# Which of the crystals of space group Imma that contain oxygen has the required longitudinal speed of sound

Our task is to find, among 14 crystals of space group Imma that contain oxygen, a crystal whose longitudinal speed of sound equals 8.520 km/s within 0.100 km/s. Calculations with MACE-MPA-0 in MACE 0.3.16 are carried out for one candidate at a time.

The table below lists the volume per atom of the candidates, as obtained in earlier calculations.

```
candidate  volume per atom (Å³)
TiSnO3                     12.4
ScAlO3                      9.7
Mg2ZrO4                    12.2
La2HfTiO7                  13.7
Ta2ZnCdO7                  12.9
CsAlSO                     24.4
YAlO3                      10.4
La2ZrHfO7                  14.5
CuAgO4                     14.3
MgGaInO4                   12.0
ScInCdO4                   13.9
InCuSnO4                   13.3
AlInCdO4                   12.5
CaCeZr2O7                  13.9
```

Earlier results for crystals of space group Imma that contain oxygen show that those with a larger volume per atom mostly have a lower longitudinal speed of sound. This guides the choice of the next candidate.

We begin with MgGaInO4, for which the calculation gives 6.521 km/s. The result falls short of the target. We therefore turn to ScAlO3, whose volume per atom is smaller at 9.7 Å³, and obtain 8.576 km/s. This meets the requirement, and the search is complete after two runs.